Which of these 12 crystals that contain aluminium has an effective hole mass of 0.21 mₑ, within 0.02 mₑ? We calculate the effective hole mass with r2SCAN in VASP 6.6.1, one candidate at a time. Before these calculations, the structures had been relaxed with PBE, which is not the method used for the values here.

For each candidate, the minimum direct gap is known from previous calculations. We list these values first.

\begin{tabular}{lr}
\hline
candidate & minimum direct gap (eV) \\
\hline
AlAsO3 (R3m) & 4.907 \\
Al2GaN3 (Immm) & 3.331 \\
AlInP2 (P3m1) & 1.655 \\
AlIn5N6 (P31m) & 0.513 \\
AlGa5N6 (P31m) & 2.521 \\
AlGa2AsP2 (P3m1) & 1.523 \\
Sc2AlN3 (C2/m) & 1.361 \\
TaAlPb2O6 (Pmm2) & 1.943 \\
ScAlInN3 (Imm2) & 2.394 \\
Al2AsP (Pm) & 1.746 \\
Al5As4P (Imm2) & 1.800 \\
AlTlH4 (C2/c) & 1.865 \\
\hline
\end{tabular}

Among crystals that contain aluminium, a larger minimum direct gap has mostly gone with a larger effective hole mass in earlier results. This tells us where to look first.

The first candidate is ScAlInN3, and its effective hole mass comes out as 0.52 mₑ.

The result is above the target, so the next candidate should have a smaller minimum direct gap. We take Sc2AlN3, whose minimum direct gap is 1.361 eV, and get 0.43 mₑ.

Too high. We therefore choose AlIn5N6, with a smaller minimum direct gap of 0.513 eV, and obtain 0.21 mₑ.

This result agrees with 0.21 mₑ within the tolerance, and the search ends with this crystal after three runs.